# Finding a crystal with a wanted refractive index among crystals that contain yttrium

Which of these 14 crystals that contain yttrium reaches a refractive index of 2.130, to within 0.040? To find out, we run r2SCAN calculations in the unnamed code, one crystal after another.

The table below lists the minimum direct gap of each candidate, taken from earlier calculations.

\begin{tabular}{lr}
\hline
candidate & minimum direct gap (eV) \\
\hline
YScO3 (Cm) & 4.4 \\
Na3Y2ScO6 (C2/m) & 5.0 \\
Y2O3 (P-3m1) & 5.2 \\
YClO (P4/nmm) & 5.6 \\
YScV2O8 (I-4) & 2.9 \\
YSc3AlN5 (R3m) & 1.5 \\
LuYIn2O6 (Imm2) & 2.8 \\
YAgO2 (P6\_3/mmc) & 3.2 \\
KYS2 (R-3m) & 3.4 \\
Na3Y3Se5S (Cm) & 2.8 \\
LuYAl2O6 (Imm2) & 5.1 \\
LaYAl2O6 (R32) & 5.1 \\
Y2C3N6 (C2/m) & 3.0 \\
YSc2AlN4 (R3m) & 1.8 \\
\hline
\end{tabular}

Previous results for crystals that contain yttrium show refractive index mostly decreasing as minimum direct gap increases, so the candidates are chosen with that in mind.

Our first calculation is for LaYAl2O6, with a result of 2.040. Too low, so we pick a candidate with a smaller minimum direct gap. Na3Y2ScO6 has 5.0 eV and gives 1.849. For Na3Y2ScO6, the value went the wrong way despite the rule of thumb. The minimum direct gap does not tell the whole story. Since we fell short, the next choice is YScO3, with a smaller minimum direct gap of 4.4 eV. Its result is 2.012. The result is below the target. Next is KYS2, whose minimum direct gap is smaller at 3.4 eV, and it comes out at 2.103. This is the crystal we were looking for, and the search ends here.